At which strain along [100] under uniaxial stress does the mean nearest-neighbour distance of Y6ScInN8 (C2/m) come to 2.380 Å, within a tolerance of 0.001 Å? To answer this, a series of PBEsol calculations was run in VASP 6.6.1. Calculations are available only at 0, +1.5, +3 and +4.5 %, so the answer can be given only in terms of these settings.

A first calculation at 0 % gives a value of 2.367 Å. The value obtained so far is too low, and since stretching a crystal usually moves its atoms apart, the next run was placed at +1.5 %, which gave 2.373 Å. A straight line through the last two runs reaches the target at about +3.2 %. The nearest available setting is +3 %, which gives 2.380 Å. No further calculation is required, as this result already lies within the tolerance.